The mean nearest-neighbour distance of Fe2NiB (Pnma) is to be brought to 2.0273 Å, within 0.0005 Å, by adjusting the shear strain between [001] and [100]. Each run is a PBEsol calculation in VASP 6.6.1. The available runs are limited to the settings 0, +1.5, +3 and +4.5 %.

A first run at 0 % gives 2.0368 Å. At the extreme setting used first, the value was too high. This leaves only the settings on one side to be tried. The run at +3 % gives 2.0311 Å. From the last two runs, a linear estimate puts the target at about +5.0 %. At +4.5 %, the nearest setting to this, the result is 2.0272 Å. The result meets the target within the tolerance, and the search stops here, after three runs.